Finding the pressure that brings TaC (rock salt) to a chosen Drude plasma energy

This search asks which pressure gives TaC (rock salt) a Drude plasma energy of 8.684 eV, to within 0.010 eV. Each step is an r2SCAN calculation in the unnamed code. Each candidate setting must come from this list: 0, 5, 10 and 15 GPa.

The first run, at 0 GPa, gives 8.434 eV.

No setting lies past the first one, and that first run gives a value that is too low. The search therefore turns to the remaining side and tries 10 GPa, which produces 8.602 eV.

Fitting a straight line to the last two runs, we expect the target at about 14.9 GPa. The run at 15 GPa, the nearest setting, returns 8.679 eV.

At 15 GPa, the result of 8.679 eV lies within the tolerance, and the search ends after three runs.